### Screening of crystals of three elements by band gap

Among 9 crystals of three elements, one with a band gap of 4.1 eV, within 0.2 eV, was sought. Each candidate was calculated in turn with r2SCAN50 in VASP 6.6.1. The crystal structures had been relaxed with r2SCAN beforehand. Known values of the mean atomic mass for the candidates were as follows:

```
candidate          mean atomic mass (u)
CaCN2 (P6_3/mmc)                     20
Ga3In2P5 (R3m)                       59
MgZn2O3 (P-3m1)                      34
CaMoO4 (I4_1/a)                      33
Ga4SbP3 (P-43m)                      62
MgCd2O3 (P-3m1)                      50
ZrGeO4 (I4_1/amd)                    38
ScAl5N6 (P-4m2)                      22
Ga4AsP3 (P-43m)                      56
```

The candidates were ordered using earlier results for crystals of three elements: in those, a higher mean atomic mass mostly meant a smaller band gap. First, MgCd2O3 was calculated: 5.2 eV. Being too high, the result pointed to a higher mean atomic mass. Ga3In2P5 (59 u) was calculated next and gave 4.0 eV. This crystal met the target within the tolerance, so the search ended here.